We sought the strain along [11-20] under uniaxial stress at which the volume per atom of AlGa2N3 (P3m1) reaches 11.17 Å³ to within 0.01 Å³, using PET-OMat-S calculations in UPET. Runs are available at -3, -2, -1 and 0 % and at no other settings.

The search started at 0 %, where the value obtained was 11.37 Å³. The value obtained so far was too high. Since stretching a crystal usually gives it more volume, the next run used −2 %, which gave 11.24 Å³. The last two results, joined by a straight line, point to about −3.1 %. A calculation at the nearest available setting, −3 %, gave 11.18 Å³. The result is within the tolerance, and no further runs were needed. In total the search took three runs.

The runs set out above are listed again below, in the order in which they were completed.

```
strain (%)  volume per atom (Å³)
0                          11.37
−2                         11.24
−3                         11.18
```